My aim was to find a crystal among 17 point defects in crystals that contain arsenic with a change in volume per atom of 7.74 %, allowing a deviation of 0.10 %. Each candidate was calculated separately with r2SCAN in VASP. For each candidate, the distance to the site's neighbours is known from earlier calculations, as shown in the following table.

| candidate | crystal structure | defect | mean distance to neighbours (Å) |
|---|---|---|---|
| KHgAs | P6_3/mmc | Al-doped, cell of 24 atoms | 2.462 |
| AlInAs2 | P-3m1 | 25% Sn | 3.117 |
| Al2Ga3As2P3 | Cm | Ge-doped, cell of 30 atoms | 2.446 |
| BaCu2As2 | I4/mmm | Sn-doped, cell of 25 atoms | 2.632 |
| Mg4AsBr3Cl2 | P-62m | S-doped, cell of 30 atoms | 2.394 |
| AlIn2As3 | P3m1 | Se-doped, cell of 48 atoms | 2.738 |
| PtAs | NiAs type | 12.5% Ge | 2.577 |
| K3Ag3As2 | R-3m | S-doped, cell of 32 atoms | 2.519 |
| KSnAs | P6_3mc | Bi-doped, cell of 24 atoms | 2.803 |
| BaAgAs | P6_3/mmc | Cd-doped, cell of 24 atoms | 2.696 |
| Ga3InAs2P2 | R3m | N-doped, cell of 32 atoms | 2.158 |
| Ru4AsP | P4mm | Sn-doped, cell of 24 atoms | 2.707 |
| AlIn4Sb4As | R3m | Cd-doped, cell of 30 atoms | 2.784 |
| Al2AsP | R3m | Ge-doped, cell of 28 atoms | 2.494 |
| Al2In3As4P | R3m | Sn-doped, cell of 30 atoms | 2.643 |
| In5AsP4 | R3m | S-doped, cell of 30 atoms | 2.658 |
| CdSnAs2 | P-4m2 | Bi-doped, cell of 32 atoms | 2.880 |

Since earlier results for point defects in crystals that contain arsenic show that a larger distance to the site's neighbours mostly means a larger change in volume per atom, I used the distance to the site's neighbours to decide where to look next.

For Bi-doped KSnAs, the first candidate, I got a change in volume per atom of 1.77 %. To bring the result up, I went to AlInAs2 with 25% Sn, which has a larger distance to the site's neighbours (3.117 Å). Its result was 7.70 %. So the answer is AlInAs2 with 25% Sn, with 7.70 %. This took two runs.